Here I try to find, out of 9 crystals of three elements, one whose Young's modulus is 354.54 GPa within 7.00 GPa. Each candidate is calculated separately with SevenNet-0 in SevenNet.

I list below the mean nearest-neighbour distance of each candidate, as known from earlier calculations.

```
candidate	mean nearest-neighbour distance (Å)
Ni2Pt12Ru (I4/m)	2.7113
AgSbF4 (R-3m)	2.3163
Zn4S3O (P-43m)	2.1766
ErVC2 (R-3m)	2.2114
ScAlN2 (P4/mmm)	2.1573
PdPtSi (half-Heusler)	2.4849
TaMo3C4 (Pm-3m)	2.2038
VMnSb2 (P-3m1)	2.7383
SnPb2Se3 (P-3m1)	3.0750
```

I chose candidates with this in mind: among crystals of three elements, earlier results show that the Young's modulus is mostly lower where the mean nearest-neighbour distance is larger.

For TaMo3C4, the first candidate, I get 142.53 GPa. To bring the value up, I pick ScAlN2, with a smaller mean nearest-neighbour distance (2.1573 Å), and get 356.36 GPa. After two runs, ScAlN2 reaches the target with 356.36 GPa.